The question is which pressure brings the effective hole mass of SnS2 (Fd-3m) to 0.76 mₑ within 0.01 mₑ. It is answered by runs with r2SCAN in VASP. Results can be obtained at 0, 1, 2 and 3 GPa only.

The search starts at 0 GPa. The result is 0.88 mₑ. The first run used a setting at one end of the range. Its value was too high. Only settings on one side remain. The next run uses 1 GPa. It gives 0.83 mₑ. A linear estimate from the last two runs puts the target at about 2.4 GPa. The closest setting on offer is 2 GPa. It gives 0.79 mₑ. A straight line through the last two runs reaches the target near 2.8 GPa. The nearest available setting is 3 GPa, which gives 0.76 mₑ. This is within the tolerance of the target. The search ends with four runs in total.